### Finding the biaxial strain in the (010) plane at which BN (Fmm2) reaches a target strain normal to the plane

Using tblite 0.8.0 with GFN1-xTB, we search for the biaxial strain in the (010) plane that gives BN (Fmm2) a strain normal to the plane of 0.049 %, accepting any result within 0.010 % of this value. Runs are available at -1, -0.5, +0.5 and +1 % and at no other setting.

A first calculation at -1 % gives a value of 0.077 %. As the current result is too high and a crystal that is stretched in a plane usually gets thinner across it, the search continues on the side this indicates, with -0.5 %. That run gives 0.045 %.

That is close enough to the target, so the search stops at this point, having taken two runs. If the runs are interpolated, the setting at which the value is exactly 0.049 % comes to about -0.562 %.